### A target volume per atom among crystals that contain antimony

Calculations with r2SCAN in GPAW are used to find which of 12 crystals that contain antimony reaches a volume per atom of 24.806 Å³, within 0.400 Å³. We go through the candidates one by one. Each candidate comes with a known mean atomic mass, as listed here.

| candidate | structure | mean atomic mass (u) |
|---|---|---|
| ZnSb | P6/mmm | 93.57 |
| Nb6BiSb | Pm-3 | 111.02 |
| YPdSb | half-Heusler | 105.70 |
| Ga4Bi2SbP | I-42m | 106.20 |
| Al2GaSb2P | P3m1 | 66.36 |
| Al2InBSb2As2 | Amm2 | 71.62 |
| AuSbS2 | R3m | 95.71 |
| Cd3Sb2 | Pn-3m | 116.15 |
| Ba2InSbO6 | Fm-3m | 60.72 |
| LiAg2Sb | Heusler | 86.11 |
| SnSb | rock salt | 120.23 |
| NaLi2Sb | Heusler | 39.66 |

A trend from earlier results guides the choice. Among crystals that contain antimony, those whose mean atomic mass is higher mostly have a volume per atom that is larger. The first candidate is Ba2InSbO6, which gives 14.249 Å³. The value is below the target. We therefore choose Cd3Sb2, which has a higher mean atomic mass of 116.15 u, and obtain 30.687 Å³. From the last two points, a straight line gives a mean atomic mass of about 96.32 u for the target. We pick AuSbS2, whose mean atomic mass of 95.71 u is nearest, and obtain 25.003 Å³. That value is near enough to the target, and we stop here with this crystal.